We looked for the pressure that brings the lattice parameter c of MoS2 (P6_3/mmc) to 11.705 Å, with a tolerance of 0.020 Å, using PBE+D3(BJ) in GPAW. Only the settings 0, 1.5, 3 and 4.5 GPa were possible for the runs.

The run at 0 GPa comes out at 12.066 Å. So far the value is too high. We know that pressure usually shortens the lattice parameters, so the next step was 3 GPa, which gave 11.697 Å. That lies within the tolerance of the target, so no more runs are needed.